Among 9 crystals of space group R3m that contain phosphorus, we look for one with a minimum direct gap of 0.38 eV, to within 0.06 eV. Candidates are calculated one after another with PBEsol in ABINIT 10.8.3. The mean atomic mass is already known for each candidate and is listed below.

```
candidate	mean atomic mass (u)
Ga4AsP3	55.84
AlGa2In2P5	55.09
InBSbP	69.59
In4AsP3	78.39
Al4AsP3	34.47
AlGa4P5	46.07
Al5SbAs2P2	46.85
AlInP2	50.94
B2SbP	43.59
```

The choice is guided by earlier results for crystals of space group R3m that contain phosphorus: in these, a higher mean atomic mass mostly comes with a smaller minimum direct gap.

For AlInP2, the first candidate, the calculated minimum direct gap is 1.53 eV. The value is above the target. The next candidate, InBSbP, has a higher mean atomic mass of 69.59 u and yields 0.63 eV. The linear estimate from the last two results is a mean atomic mass of about 74.77 u. The closest remaining candidate is In4AsP3, at 78.39 u, which gives 0.19 eV. After three runs, the search stops here. The rule and the results so far place the mean atomic mass of the wanted crystal between 69.59 u and 78.39 u. No untried candidate has a mean atomic mass in that range. The closest value came from In4AsP3, with 0.19 eV.